**Search for the pressure that gives Ni3N (P6_322) the wanted density**

The aim is to find the pressure at which Ni3N (P6_322) has a density of 8.37 g/cm³ (within 0.01 g/cm³), using PBEsol calculations carried out with the unnamed code. At -1, 0, 0.3, 0.7, 1.5, 3, 5, 7.5 and 10 GPa, and at no other setting, runs could be performed.

At 0 GPa, the initial value is 8.32 g/cm³.

The value obtained so far is too low. Since pressure raises the density, the next run uses 0.3 GPa, which gives 8.33 g/cm³.

Joining the last two runs by a straight line gives an estimate of about 1.50 GPa, and the closest setting that can be used, 1.5 GPa, gives 8.37 g/cm³.

The result meets the target of 8.37 g/cm³ within the tolerance, which ends the search.